# The biaxial strain in the (001) plane required for a given band gap of PbS (rock salt)

Calculations with PBE+SOC in Elk 10.4.9 are used to find the biaxial strain in the (001) plane at which the band gap of PbS (rock salt) comes to 0.313 eV, allowing a deviation of 0.006 eV. Before these calculations, the structures were relaxed with a different method, r2SCAN. Only the settings 0, +1, +2 and +3 % are accessible to calculation.

The first run, at 0 %, gives 0.221 eV.

The search began at a setting at the edge of the range, where the value proved too low. This leaves settings on a single side, of which +2 % comes next. Its result is 0.316 eV. The deviation from the target is within the tolerance, and the search ends here.